# Strain normal to the plane of Sr2TiRuO6 (P4/mbm) as a function of biaxial strain in the (001) plane

The biaxial strain in the (001) plane required for Sr2TiRuO6 (P4/mbm) to have a strain normal to the plane of 1.5 %, within a tolerance of 0.1 %, is found through a series of PBE calculations in VASP. Calculations are available only at the settings -2, -1, +1 and +2 %.

The opening run is made at +2 % and gives −1.3 %. It is known that a crystal that is stretched in a plane usually gets thinner across it. As the result so far is too low, the search moves to −1 %, where the value is 0.7 %.

By a linear estimate through the last two points, the target lies at about −2.2 %. The next run therefore uses −2 % and gives 1.5 %. This meets the target: at −2 %, the value is 1.5 %. The search took three runs.